The question is which biaxial strain in the (0001) plane brings the density of PtSn3Se8 (P-3m1) to 6.598 g/cm³, within 0.008 g/cm³. Calculations with rev-vdW-DF2 in VASP answer it. The available settings are -2, -1, 0, +1 and +2 %. No others can be run.

The first run, at 0 %, gives 6.633 g/cm³. The value so far is too high. It is known that stretching a crystal usually lowers its density. This points to +1 %. The run there gave 6.596 g/cm³. This run, at +1 %, hits the target with 6.596 g/cm³.